This part of the data set looks for a crystal among 12 crystals of three elements whose band gap is 2.1 eV, to within 0.2 eV. Candidates are calculated one after the other with revPBE in ABINIT 10.8.3. The geometries come from an earlier relaxation with PBE and were kept as they were for the present calculations. The following table lists the candidates together with their mean atomic masses, which were available beforehand.

```
candidate  structure  mean atomic mass (u)
MgCO3           R-3c                 16.86
In3B5N8           C2                 31.91
NaNbO3           R3c                 32.78
Al5AsP4          I-4                 33.37
HfVW            Imma                137.76
GaAlAs2          R3m                 61.64
NbGaCo2       P4/mmm                 70.12
CdPbSe2         P3m1                119.39
Ta3Mo3N4        P4mm                 88.67
BaPt2Te3    P4_12_12                151.72
ZrSi3O8          R3m                 25.29
CdCuF3          P2/m                 46.59
```

The choice of candidates followed a trend seen in earlier results for crystals of three elements, where a higher mean atomic mass mostly comes with a smaller band gap. For ZrSi3O8, the first crystal tried, the result is 4.7 eV. The result is too high. A crystal with a higher mean atomic mass is chosen next, namely Ta3Mo3N4, with 88.67 u, and the calculation gives 0.0 eV. Drawing a straight line through the two most recent results places the target near a mean atomic mass of 60.35 u. The nearest remaining candidate is GaAlAs2 (61.64 u), which yields 0.7 eV. That result is too low, so the next candidate is a crystal with a lower mean atomic mass: In3B5N8, whose mean atomic mass is 31.91 u. It gives 2.2 eV. This crystal is therefore the one the search was looking for, found after four runs.